Out of 10 crystals of three elements, we look for a crystal whose band gap comes to 4.90 eV, allowing 0.20 eV. Its band gap is computed candidate by candidate with WC in GPAW. The structures used here were not relaxed with the same method but had been relaxed beforehand with PBEsol.

Each candidate's mean atomic mass, known beforehand, appears in the table that follows.

```json
[
  {"candidate": "Si3GeO8", "structure": "P3", "mean atomic mass (u)": 24},
  {"candidate": "B2PN", "structure": "P3m1", "mean atomic mass (u)": 17},
  {"candidate": "ZnSiAs2", "structure": "I-42d", "mean atomic mass (u)": 61},
  {"candidate": "LiGaO2", "structure": "R-3m", "mean atomic mass (u)": 27},
  {"candidate": "TiAl2W", "structure": "Cmmm", "mean atomic mass (u)": 71},
  {"candidate": "Si9GeSn2", "structure": "Cm", "mean atomic mass (u)": 47},
  {"candidate": "BaAgBi", "structure": "P6_3/mmc", "mean atomic mass (u)": 151},
  {"candidate": "LiInSe2", "structure": "I-42d", "mean atomic mass (u)": 70},
  {"candidate": "CsInO2", "structure": "P6_3/mmc", "mean atomic mass (u)": 70},
  {"candidate": "PdPtTe4", "structure": "P2_1/c", "mean atomic mass (u)": 135}
]
```

For crystals of three elements, earlier results suggest that the mean atomic mass and the band gap tend to move in opposite directions: a higher mean atomic mass mostly comes with a smaller band gap. This guides the choice of candidates. We start with Si9GeSn2, for which the calculation gives 0.20 eV. The result falls short of the target. We therefore choose Si3GeO8, with its lower mean atomic mass of 24 u, and the calculation gives 4.78 eV. Because this result meets the target of 4.90 eV within the tolerance, this crystal is the one the search was after.